Dependence of the lattice parameter c of TaNbC2 (P-6m2) on pressure

The question addressed here is at which pressure the lattice parameter c of TaNbC2 (P-6m2) comes to 5.32 Å within 0.01 Å. Calculations with HSE06 in VASP 6.6.1 provide the answer. Runs can be carried out at 0, 5, 10 and 20 GPa, and at no other setting.

The search begins at 20 GPa, where the result is 5.23 Å.

The value obtained so far is too low. Since pressure usually shortens the lattice parameters, the next run uses 10 GPa, which gives 5.27 Å.

Following a straight line through the two latest results leads to about -2.5 GPa. The nearest setting, 0 GPa, produces 5.32 Å.

This value lies within the tolerance of the target, so the search stops here.